# Selecting one of the crystals that contain niobium by its formation energy

The problem is to find which of 9 crystals that contain niobium has a formation energy of -0.690 eV/atom, within 0.020 eV/atom. The formation energy is calculated with r2SCAN+D3(BJ)+SOC in the unnamed code, for one candidate at a time.

Earlier calculations provide the volume per atom for every candidate. These values are collected below.

```
candidate	structure	volume per atom (Å³)
Ti5NbC3	P31m	13.099
Ta5Nb3N8	Amm2	10.506
Ta5NbC3	P31m	13.691
ZrNb2CN2	I4/mmm	11.310
Ti3Nb3SiGe2	P-62m	15.960
Ta7NbN8	P-6m2	10.494
TiNb2CN2	I4/mmm	10.498
Nb2VCN2	I4/mmm	10.281
Ti2NbMoN2	Imm2	12.429
```

Among crystals that contain niobium, a larger volume per atom has mostly gone together with a higher formation energy in earlier results. We use this tendency to choose among the candidates.

1. Starting with Nb2VCN2, we obtain -1.009 eV/atom.
2. Too low a value calls for a larger volume per atom. The next candidate is Ti2NbMoN2, at 12.429 Å³, and it yields -1.056 eV/atom.
3. The result for Ti2NbMoN2 does not follow the expected tendency, moving away from the target. We conclude that the volume per atom is not all that counts and carry on. Since the value is too low, the next candidate should have a larger volume per atom. We choose Ti3Nb3SiGe2 (15.960 Å³), which gives -0.699 eV/atom.

The calculation for Ti3Nb3SiGe2 gives -0.699 eV/atom, within the tolerance of the target, and the search is complete after three runs.